From a set of 11 crystals of space group Pmm2 that contain selenium, a crystal with a formation energy of -0.176 eV/atom (tolerance 0.020 eV/atom) is sought. The calculations are carried out with rev-vdW-DF2 in Quantum ESPRESSO, for one candidate at a time.

The table below gives the known mean atomic mass for every candidate.

```
candidate,mean atomic mass (u)
TiWMo2Se8,88
WMo3Te6Se2,116
W2Te3Se,138
WMo3Se8,92
TaNbWMoSe8,99
Nb2MoSnSe8,86
Pt3MoTe2Se6,118
TiNbW2Se8,95
Ge4Se3S,70
WMoTe3Se,124
W3MoTe6Se2,131
```

Among crystals of space group Pmm2 that contain selenium, earlier results indicate that a higher mean atomic mass mostly goes with a higher formation energy. The choice of candidates follows this trend.

The search begins with TaNbWMoSe8, for which the calculated formation energy is -0.720 eV/atom. Too low. The search turns to W2Te3Se, whose mean atomic mass of 138 u is higher, and finds -0.170 eV/atom. This is close enough to the target of -0.176 eV/atom, and the search concludes with this crystal after two runs.